**On the choice of biaxial strain in the (0001) plane for a specified density in Sc2AlGaO6 (P-6m2)**

The question is at which biaxial strain in the (0001) plane the density of Sc2AlGaO6 (P-6m2) reaches 4.374 g/cm³, within 0.009 g/cm³. It is answered by calculations with r2SCAN in VASP. At settings other than -3.6, -2.4, -1.2 and 0 %, no runs could be done.

The search begins at -1.2 %, where the result is 4.425 g/cm³. The current result is too high, and stretching a crystal usually lowers its density. This fixes the side on which the next setting is chosen. At 0 % the calculation gives 4.369 g/cm³. This result is close enough to the target of 4.374 g/cm³, so the search stops here, after two runs in total.